This section searches 11 crystals of space group P-6m2 for one with a volume per atom of 35.26 Å³, to within 0.60 Å³. Candidates are calculated one at a time with SevenNet-0+D3(BJ) in SevenNet 0.13.0.

For all candidates the mean atomic mass is available in advance, as shown below.

\begin{tabular}{lr}
\hline
candidate & mean atomic mass (u) \\
\hline
WMoSe4 & 99.3 \\
InTe & 121.2 \\
HfSiO4 & 45.1 \\
MoSeS & 69.0 \\
GaTe & 98.7 \\
InSe & 96.9 \\
GaInSe2 & 85.6 \\
KCaCO3F & 22.6 \\
CsCdCO3F & 46.3 \\
Al2GaInO6 & 33.5 \\
InS & 73.4 \\
\hline
\end{tabular}

Earlier results suggest a useful rule for crystals of space group P-6m2: where the mean atomic mass is higher, the volume per atom is mostly larger as well. The search followed this rule in choosing candidates. The first calculation is made for MoSeS and gives 18.59 Å³. The value falls short of the target, and the search therefore moves to a higher mean atomic mass. For InTe, with a mean atomic mass of 121.2 u, the result is 35.37 Å³. The result agrees with the target of 35.26 Å³ within the tolerance, and the search among the crystals ends here.